The volume per atom of IrMoO5 (Amm2) depends on the biaxial strain in the (001) plane. We look for the biaxial strain in the (001) plane that gives 14.204 Å³, within 0.050 Å³. For this we run PBE calculations in the unnamed plane-wave code. The calculations can be done only at 0, +1.5, +3 and +4.5 %.

The first setting tried is +3 %. It yields 13.872 Å³. So far the result is too low. Since stretching a crystal usually gives it more volume, we move to +4.5 %. The result is 14.208 Å³. This value is close enough to the target. No further runs are needed.